We want the strain along [001] under uniaxial stress at which the band gap of K2SnCl6 (P4/mnc) reaches 2.511 eV, within 0.009 eV, and we find it with LDA calculations in CP2K 2026.2. We don't relax the structures in these runs. That step uses r2SCAN, a different method, and happens first. We can only run calculations at -3, -1.5, 0, +1.5 and +3 %, so those are the settings we have to work with.

We begin with -3 %, which gives 2.300 eV. Starting at an end of the range, we get a value that is too low. That leaves one direction to search in. 0 % comes next and gives 2.425 eV. A straight line through our last two results says about +2.1 %. We pick +1.5 %, the setting nearest to it, and get 2.485 eV. We're heading the right way and need to go further, so we run +3 % and get 2.528 eV. We end up stuck between +1.5 % and +3 %. They are neighbours, and 2.511 eV lies between their results, yet neither is within the tolerance. +3 % comes closest with 2.528 eV. A straight line between the two puts the target at roughly +2.4 %.